The task was to find, among 9 sheets that contain tungsten, one whose in-plane Young's modulus was 98.62 N/m within 4.00 N/m. Candidates were calculated one at a time with PBEsol in the unnamed plane-wave code. The mean nearest-neighbour distance of each candidate was known from earlier calculations:

| candidate | mean nearest-neighbour distance (Å) |
|---|---|
| NbWTe4 | 2.73 |
| NbWTe3S | 2.56 |
| WMoTe3S | 2.55 |
| WS2 | 2.40 |
| HfWTe3S | 2.59 |
| WSe2 | 2.52 |
| WO2 | 2.03 |
| WTe2 | 2.71 |
| Ti2WTe3Se3 | 2.58 |

We relied on a trend seen earlier for sheets that contain tungsten, where those with a larger mean nearest-neighbour distance mostly had a lower in-plane Young's modulus.

We started with NbWTe3S, which gave 83.17 N/m.

Since the result was too low, we chose WSe2, with a smaller mean nearest-neighbour distance of 2.52 Å. It gave 125.59 N/m.

Too high: the next choice was WMoTe3S, whose mean nearest-neighbour distance was larger at 2.55 Å. The result was 101.34 N/m.

This crystal was the one sought, which ended the search.